# Screening crystals of space group Cmmm by volume per atom

Among 12 crystals of space group Cmmm, we look for one with a volume per atom of 12.72 Å³, to within 0.30 Å³. Each candidate is calculated in turn with PBE, using CP2K 2026.2. We already know the mean atomic mass of all candidates, as follows.

```
candidate,mean atomic mass (u)
TaRe,184
ZrTi2NbN4,42
PtIrO4,75
BaSr2Ti3O9,40
NbBiN2Cl2,67
ScTaN2O,54
SiGeO4,27
Ca3ZnF8,28
InPO4,35
V3Mn,52
MoSiO4,31
VW,117
```

Among crystals of space group Cmmm, a higher mean atomic mass has mostly gone with a larger volume per atom in earlier results. We use this to decide which candidate to try.

1. For MoSiO4, the first candidate, the volume per atom is 9.56 Å³.
2. That is too low, so we turn to a crystal with a higher mean atomic mass: NbBiN2Cl2, whose mean atomic mass is 67 u. It gives 19.33 Å³.
3. Treating the last two results as lying on a straight line, we expect the target near a mean atomic mass of 43 u. We take ZrTi2NbN4, whose mean atomic mass of 42 u is closest, and get 10.69 Å³.
4. From a linear estimate based on the last two results, the target lies at a mean atomic mass of about 48 u. The nearest remaining candidate, V3Mn with 52 u, gives 12.73 Å³.

The search is complete after four runs, since this crystal meets the requirement.